Biaxial strain in the (0001) plane and the band gap of Mg2TiGeO6 (R3)

The biaxial strain in the (0001) plane is sought at which the band gap of Mg2TiGeO6 (R3) comes to 3.197 eV, to within 0.006 eV. Runs use PBEsol with VASP. The answer is limited to the computed settings, which are 0, +0.5, +1 and +1.5 %.

Starting at 0 %, the run gives 3.251 eV. A value above the target at the end of the range leaves only one direction open. The run with +1 % comes next and gives 3.199 eV. With this run the target of 3.197 eV is reached within the tolerance, after two runs in all.